**Dependence of the density of Na2SeO (P-6m2) on pressure**

The aim is to find the pressure at which the density of Na2SeO (P-6m2) reaches 3.6 g/cm³, within 0.1 g/cm³. This is determined by calculations with BLYP in SIESTA. No settings other than 0, 2.5, 5 and 10 GPa are accessible to calculation.

At 0 GPa, the first run yields 2.8 g/cm³.

At this stage the result was too low. It is known that pressure raises the density. Accordingly, the search moved to 2.5 GPa, where the calculated value was 3.1 g/cm³.

A straight line through the last two runs reaches the target at about 6.7 GPa. The nearest available setting, 5 GPa, gives 3.3 g/cm³.

Drawing a straight line through the two latest results gives about 8.8 GPa for the target. The run is made at 10 GPa, the nearest available setting, and yields 3.6 g/cm³.

As this is within the tolerance of the target value, no further runs were made. The search required four runs.